The search covers 13 crystals of four elements and seeks a band gap of 2.94 eV, within 0.10 eV, using PBEsol in Quantum ESPRESSO 7.5 for one candidate after another.

Earlier calculations provide the formation energy of every candidate. The table shows these values.

| candidate | structure | formation energy (eV/atom) |
|---|---|---|
| Li3TaNb2O9 | Cm | -2.5954 |
| GaBSeO2 | Ima2 | -1.4804 |
| Mg2SiSnN4 | Pc | -0.8742 |
| KScTi2O6 | Pmm2 | -3.0546 |
| Ga2InAg3C3 | P-62m | 0.6680 |
| VPtSiGe | Pm | -0.4370 |
| Ba2NbAlO6 | P4/mmm | -3.0021 |
| Ti3Al4Co3Cu2 | C222 | -0.1572 |
| ZrHf2Pb3O9 | Amm2 | -2.6072 |
| Ca4LiB3N6 | Im-3m | -1.2383 |
| InCuSO | R3m | -0.6109 |
| ZrHfRu2N4 | P2/m | -0.9077 |
| AlGaIn2P4 | I-4 | -0.3470 |

The search relies on a trend from earlier results for crystals of four elements: where the formation energy is higher, the band gap is mostly smaller. Starting with Mg2SiSnN4, the search obtains 2.32 eV. The result falls short of the target. The search moves to a lower formation energy and takes GaBSeO2 (-1.4804 eV/atom), which gives 0.85 eV. GaBSeO2 moves the result away from the target, which shows that the formation energy alone does not decide the outcome. Since the value lies below the target, the search picks KScTi2O6, whose formation energy of -3.0546 eV/atom is lower. It gives 2.99 eV. This crystal is the one the search looks for, so the search stops here.